**Picking a crystal by its estimated Vickers hardness: a look at crystals that contain phosphorus**

Here the goal is an estimated Vickers hardness of 2.45 GPa, to within 0.10 GPa, and the candidates are 12 crystals that contain phosphorus. Using SevenNet-0 in SevenNet 0.13.0, we calculate them one at a time. The table below collects the bulk modulus of each candidate, taken from earlier calculations.

| candidate | bulk modulus (GPa) |
|---|---|
| Al4SbAs2P (R3m) | 65.25 |
| In2SbP (R3m) | 38.37 |
| Al8SbP7 (Cm) | 81.90 |
| Al3SbAsP (Cm) | 69.65 |
| GaBP2 (R3m) | 100.76 |
| In8Sb3As2P3 (Pm) | 40.60 |
| Ga2InP3 (I-4m2) | 68.94 |
| B2PN (R3m) | 249.01 |
| Ga5As4P (Imm2) | 62.43 |
| AlGaIn3P5 (C222_1) | 63.66 |
| Al3GaIn2P6 (P31m) | 75.22 |
| In6SbAs4P (Cm) | 41.02 |

For crystals that contain phosphorus, earlier results show that bulk modulus and estimated Vickers hardness tend to rise together: a higher bulk modulus mostly means a higher estimated Vickers hardness. We use this to pick the next candidate.

In2SbP goes first, and its estimated Vickers hardness comes out at 1.78 GPa.

The value lies below the target. A crystal with a higher bulk modulus should help, so Ga5As4P (62.43 GPa) is next, giving 4.24 GPa.

Drawing a straight line through the last two points suggests a bulk modulus of roughly 44.92 GPa. The nearest remaining candidate is In6SbAs4P (41.02 GPa), which gives 2.33 GPa.

After three runs, the search comes up empty. Going by the results so far and the rule that guided the search, the crystal we want should have a bulk modulus between 41.02 GPa and 62.43 GPa, yet none of the remaining candidates falls in that window. The closest result was that of In6SbAs4P, at 2.33 GPa.